## Target volume per atom of GaInCuAgSe4 (I-4): determination of the biaxial strain in the (100) plane

The biaxial strain in the (100) plane is sought at which GaInCuAgSe4 (I-4) has a volume per atom of 24.517 Å³ within 0.030 Å³. Each run is a PBEsol calculation in GPAW 26.7.0. Calculations are available only at 0, +1, +2 and +3 %.

Starting at 0 % gives 24.295 Å³.

Because stretching a crystal usually gives it more volume, a value that is too low calls for a move to +1 %. That setting gives 24.446 Å³.

Right direction, too short a step. The next run, further on at +3 %, gives 24.706 Å³.

By a straight line through the last two results, the target lies at about +1.5 %. Run at the nearest setting, +2 %: 24.582 Å³.

The search ends without a match. Settings +1 % and +2 % are neighbours whose results bracket 24.517 Å³, yet both fall outside the tolerance. Closest is +2 %, at 24.582 Å³, and a straight line between the two results meets the target near +1.5 %.

The table lists every run above in the order in which it was made.

| strain (%) | volume per atom (Å³) |
|---|---|
| 0 | 24.295 |
| 1 | 24.446 |
| 3 | 24.706 |
| 2 | 24.582 |